Which of 10 crystals of space group Fm-3m that contain bismuth has a Young's modulus of 49 GPa, within 7 GPa? We calculate the Young's modulus for one candidate at a time, using PBE in VASP 6.6.1. Earlier calculations provide a useful starting point. The table lists the mean nearest-neighbour distance of every candidate.

| candidate | mean nearest-neighbour distance (Å) |
|---|---|
| Sr6BiSbN2 | 2.835 |
| Sr6BiAsN2 | 2.811 |
| K2TaBiO6 | 2.195 |
| K2NbBiO6 | 2.193 |
| Ba2BiSbO6 | 2.260 |
| Sr2MgBiO6 | 2.223 |
| Ca6BiSbN2 | 2.650 |
| Sr6BiPN2 | 2.801 |
| Li3Bi | 2.908 |
| Cs2NaBiF6 | 2.502 |

In earlier results for crystals of space group Fm-3m that contain bismuth, crystals with a larger mean nearest-neighbour distance mostly show a lower Young's modulus. The choice of candidate follows this trend. The first candidate is Ba2BiSbO6, which gives 151 GPa. Too high. To bring the value down, we move to a larger mean nearest-neighbour distance. The next candidate is Sr6BiPN2 with 2.801 Å, and it gives 90 GPa. We are above the target, so the next crystal should have a larger mean nearest-neighbour distance. Sr6BiSbN2 fits, with 2.835 Å, and gives 88 GPa. The value is above the target. We therefore choose Li3Bi, which has a larger mean nearest-neighbour distance of 2.908 Å, and obtain 52 GPa. This crystal meets the target of 49 GPa. The search took four runs.